This section determines the shear strain between [100] and [010] at which the mean nearest-neighbour distance of ZrTi2Pb3O9 (Pm) reaches 2.005 Å, within 0.001 Å. The answer is obtained from PBEsol calculations in VASP. The available runs are restricted to the settings 0, +1.5, +3 and +4.5 %.

The first run, at 0 %, gives 2.023 Å. Because the initial run was made at the extreme setting and its value was too high, the search could continue in one direction only. At +3 % the value is 2.009 Å. A straight line through the last two runs reaches the target at about +3.9 %. The nearest available setting is +4.5 %, which gives 2.005 Å. The result agrees with the target of 2.005 Å within the tolerance, so no further run is needed.